The aim was to find the share of Nb replaced by Ta at which the band gap of NbN (I4_1md) reached 0.501 eV, within 0.020 eV. Calculations with PBEsol in VASP 6.6.1 were used. Runs were possible only at 0, 25, 50, 75 and 100 %.

The search started at 25 %, which gave 0.359 eV.

The value was below the target. With a single run the direction was unknown, so a second run followed at 0 %, giving 0.247 eV.

A straight line through the last two runs reached the target at about 57 %. The nearest available setting, 50 %, gave 0.462 eV.

The direction was right, the step too small. The next run, at 75 %, gave 0.466 eV.

The last step went the right way but not far enough, so the next run was at 100 %. It gave 0.541 eV.

The search ended without a match. Neighbouring settings 75 % and 100 % bracketed 0.501 eV, yet both missed the tolerance. 75 % came nearest with 0.466 eV, and a straight line between the two results crossed the target near 87 %.